The target is a density of 4.147 g/cm³ within 0.100 g/cm³. Candidates are 15 crystals that contain arsenic, calculated successively with PBE+D3 in CP2K 2026.2.

The table gives the known mean atomic mass of every candidate.

```
candidate            mean atomic mass (u)
AlIn7AsN7 (Pm)                      62.73
AsTe (rock salt)                   101.26
Cs4As3Cl3 (Cm)                      86.28
AlIn3SbAs3 (R3m)                    89.75
AsTe3H (R-3)                        91.75
Ba3Zn3AsPTeO14 (P3)                 46.33
Al4SbAs3 (P3m1)                     56.81
Ga2AsN (P3m1)                       57.09
AlGa2InBiSbAs2 (Pm)                 95.23
AlInAs2 (P-4m2)                     72.91
CdAs2 (I4_122)                      87.42
Al3As2N (Imm2)                      40.80
AlBAs2 (R3m)                        46.91
Lu2BiAs (R-3m)                     158.46
AlGaIn2As4 (P-4m2)                  78.25
```

Earlier results for crystals that contain arsenic show that a higher mean atomic mass mostly goes with a higher density, which guides the choice.

For Lu2BiAs, the first candidate, the density is 10.128 g/cm³.

To lower the result, the next candidate has a lower mean atomic mass: AlBAs2 at 46.91 u, yielding 4.208 g/cm³.

This is the crystal sought, found after two runs.